Selecting from crystals of space group P-3m1 by mean nearest-neighbour distance

Sought is the one among 13 crystals of space group P-3m1 whose mean nearest-neighbour distance equals 2.966 Å within 0.040 Å. Each candidate is calculated in turn with PET-OMat-S using UPET.

The mean atomic mass, already known, is listed for each candidate below.

```
candidate  mean atomic mass (u)
VAuTe2                    125.8
Pb3TeSe2                  151.2
Ni2Ag3                     88.2
ZrAl4C4                    27.5
FeNi2Ir                    91.4
SrSi2Sn2                   76.2
WMoN2                      77.0
GaInCu2O4                  47.0
Si2Ge                      42.9
Na2VF6                     23.4
In2Au9Sn                  176.8
In2AuSb3                  132.0
MnFe2                      55.5
```

Guiding the choice is a trend seen in earlier results for crystals of space group P-3m1: a higher mean atomic mass mostly goes with a larger mean nearest-neighbour distance. First comes GaInCu2O4, whose mean nearest-neighbour distance comes out as 1.921 Å. This is too low, so a crystal with a higher mean atomic mass comes next: In2Au9Sn, whose mean atomic mass is 176.8 u. It gives 2.976 Å. With this crystal found, the search is complete after two runs.